The question was what biaxial strain in its plane brings the band gap of GeS (single layer) to 2.14 eV, give or take 0.04 eV. I searched for the answer with HSE06@PBE in GPAW 26.7.0. The structures themselves come from an earlier relaxation with PBE. I can't choose the setting freely. The runs can be done at -3, -1.5, 0, +1.5 and +3 % and at no other values.

I began with 0 %, which gave 2.36 eV. The value was above the target. Since a single run doesn't show the direction, I made a second one at +1.5 %, which gave 2.62 eV. A linear estimate from the two latest runs gives about −1.3 %. The nearest available setting is −1.5 %, and there the result was 2.11 eV. That falls within the tolerance, so I did not need further runs. It took three runs in all.